**Identification of a crystal with a target change in volume per atom among niobium-doped crystals that contain germanium**

A crystal with a change in volume per atom of -0.9 %, within 0.1 %, was searched for among 9 niobium-doped crystals that contain germanium. To this end, the change in volume per atom was computed with VASP 6.6.1, using r2SCAN, for one candidate at a time. Below, the distance to the site's neighbours known from earlier calculations is tabulated for each of the candidates.

```json
[
  {"candidate": "Ta3SiGe5", "crystal structure": "C2", "defect": "Nb-doped, cell of 27 atoms", "mean distance to neighbours (Å)": 2.776},
  {"candidate": "ZrGe3O8", "crystal structure": "Immm", "defect": "Nb-doped, cell of 24 atoms", "mean distance to neighbours (Å)": 2.026},
  {"candidate": "Si3Ge3N8", "crystal structure": "C2", "defect": "Nb-doped, cell of 28 atoms", "mean distance to neighbours (Å)": 1.998},
  {"candidate": "WMoSi3Ge", "crystal structure": "P4mm", "defect": "Nb-doped, cell of 24 atoms", "mean distance to neighbours (Å)": 2.645},
  {"candidate": "ScTaSiGeO8", "crystal structure": "I-4m2", "defect": "Nb-doped, cell of 48 atoms", "mean distance to neighbours (Å)": 2.129},
  {"candidate": "Hf2Ge", "crystal structure": "I4/mcm", "defect": "Nb-doped, cell of 24 atoms", "mean distance to neighbours (Å)": 3.175},
  {"candidate": "ZrHfGe2O8", "crystal structure": "P422", "defect": "Nb-doped, cell of 48 atoms", "mean distance to neighbours (Å)": 2.178},
  {"candidate": "TiGeO4", "crystal structure": "P-42_1m", "defect": "Nb-doped, cell of 24 atoms", "mean distance to neighbours (Å)": 2.007},
  {"candidate": "Hf2SiGeO8", "crystal structure": "I-4", "defect": "Nb-doped, cell of 24 atoms", "mean distance to neighbours (Å)": 2.173}
]
```

Candidates were selected with the help of earlier results for niobium-doped crystals that contain germanium, which show that a larger distance to the site's neighbours mostly coincides with a smaller change in volume per atom.

1. A value of 0.0 % was obtained for the first candidate, Nb-doped Ta3SiGe5.
2. As the value was too high, Nb-doped Hf2Ge was taken next because of its larger distance to the site's neighbours of 3.175 Å. A value of -0.8 % was obtained.

This crystal matches the target of -0.9 % within the tolerance and was accordingly taken as the result of the search.